Which of these 9 crystals that contain oxygen has a minimum direct gap of 0.82 eV, within 0.20 eV? We calculate the minimum direct gap one candidate at a time with MGGAC in VASP 6.6.1. For the geometry, we relied on structures relaxed earlier with PBEsol.

Here is the mean atomic mass of each candidate, which we already know:

| candidate | mean atomic mass (u) |
|---|---|
| SiO2 (P4_12_12) | 20.0 |
| CaTiO3 (Amm2) | 27.2 |
| LaCu2BiSe2O2 (P4mm) | 83.1 |
| ZrHfMo4O16 (C2/m) | 41.3 |
| BaTiO3 (Amm2) | 46.6 |
| SiO2 (I-42d) | 20.0 |
| ZrWMoO8 (Cm) | 45.4 |
| PbTiO3 (Amm2) | 60.6 |
| SiO2 (fluorite) | 20.0 |

Earlier results for crystals that contain oxygen show that those with a higher mean atomic mass mostly have a smaller minimum direct gap. We use this to guide the choice.

First up is PbTiO3, with a minimum direct gap of 2.56 eV. To bring the value down to the target, we chose a crystal with a higher mean atomic mass, namely LaCu2BiSe2O2 at 83.1 u. The result is 0.93 eV. So this is the crystal we were looking for, and the search ends after two runs.